Among 9 crystals with the fluorite structure, one with an elastic constant C11 of 109 GPa within 5 GPa is sought. Candidates are calculated one after the other with LDA using SIESTA.

Previous calculations have established the mean nearest-neighbour distance of each candidate. The table below presents these values.

<table>
<tr><th>candidate</th><th>mean nearest-neighbour distance (Å)</th></tr>
<tr><td>ZrO2</td><td>2.184</td></tr>
<tr><td>ZrSe2</td><td>2.808</td></tr>
<tr><td>AuSb2</td><td>2.924</td></tr>
<tr><td>ZrS2</td><td>2.663</td></tr>
<tr><td>IrSi2</td><td>2.447</td></tr>
<tr><td>BaF2</td><td>2.626</td></tr>
<tr><td>PtSn2</td><td>2.788</td></tr>
<tr><td>IrSn2</td><td>2.732</td></tr>
<tr><td>CoGe2</td><td>2.406</td></tr>
</table>

Among crystals with the fluorite structure, a larger mean nearest-neighbour distance has generally been found to accompany a lower elastic constant C11 in earlier results. The selection of candidates is guided accordingly. The first candidate is ZrS2, with an elastic constant C11 of 234 GPa. Since the result exceeds the target, the next candidate is chosen with a larger mean nearest-neighbour distance. This is ZrSe2, with a mean nearest-neighbour distance of 2.808 Å, and its calculation yields 173 GPa. The result is above the target, which points to a crystal with a larger mean nearest-neighbour distance. For AuSb2, with a mean nearest-neighbour distance of 2.924 Å, the value obtained is 109 GPa. As this value is within the tolerance of the target, the search is concluded, and this crystal is the one sought.